### Target maximum zone-centre phonon frequency without LO shift for RbZn4As3 (P4/mmm) and the biaxial strain in the (001) plane that yields it

Search for RbZn4As3 (P4/mmm): at what biaxial strain in the (001) plane is the maximum zone-centre phonon frequency without LO shift equal to 211.21 cm⁻¹, within 0.60 cm⁻¹? Each run is a PBE calculation in the unnamed code. Runs are available only at -1.5, -0.75, 0, +0.75 and +1.5 %.

Starting at 0 % gives 217.01 cm⁻¹. Too high. A second run at +0.75 % shows which way to go. It gives 213.94 cm⁻¹. A straight line through the two latest runs meets the target at about +1.42 %. At +1.5 %, the nearest setting, the run gives 210.96 cm⁻¹. That is close enough to 211.21 cm⁻¹. Search done after three runs.